This entry searches for the biaxial strain in the (001) plane at which the volume per atom of In2Si2O7 (C2/m) is 11.77 Å³, allowing 0.02 Å³. PET-MAD-S 1.6 calculations in UPET supply the values. The calculations can be set up at -2, -1, 0, +1 and +2 %, and at no other settings.

The first run, at 0 %, gives 11.98 Å³.
The value so far is too high. Since stretching a crystal usually gives it more volume, the next run moves to -1 %, which gives 11.88 Å³.
A linear estimate from the last two points puts the target near -2.1 %. I run at -2 %, the closest setting, and get 11.76 Å³.
This lies within the tolerance of the target, so the search ends here.